Screening crystals that contain thallium for a target band gap

To find which of 12 crystals that contain thallium has a band gap of 0.477 eV within 0.050 eV, I calculated the band gap for one candidate at a time with LDA (VWN) in FLEUR MaX-R8.1. Before these calculations, the structures had been relaxed with a different method, r2SCAN. The mean atomic mass is already known for every candidate, as listed below.

\begin{tabular}{lrr}
\hline
candidate & structure & mean atomic mass (u) \\
\hline
TlTe & I4/mcm & 166 \\
TlSe & I4/mcm & 142 \\
CsScTl2F6 & I4/m & 70 \\
YTlS2 & R-3m & 89 \\
Tl3SbBr6 & Fm-3m & 121 \\
AlTlS2 & P6\_3/mmc & 74 \\
InTlSe2 & I4/mcm & 119 \\
InTlTe2 & I4/mcm & 144 \\
YTlS2 & P6\_3/mmc & 89 \\
InTlS2 & P6\_3/mmc & 96 \\
LuYTl6 & P4/mmm & 186 \\
ScTlS2 & P6\_3/mmc & 78 \\
\hline
\end{tabular}

Looking at earlier results for crystals that contain thallium, the ones with a higher mean atomic mass mostly show a smaller band gap, so the mean atomic mass serves as a guide in the choice. For TlTe, the first one tried, the band gap is 0.000 eV. The result is below the target, so I moved to a crystal with a lower mean atomic mass, namely InTlTe2 (144 u). That gives 0.496 eV. So this crystal is the one, found after two runs.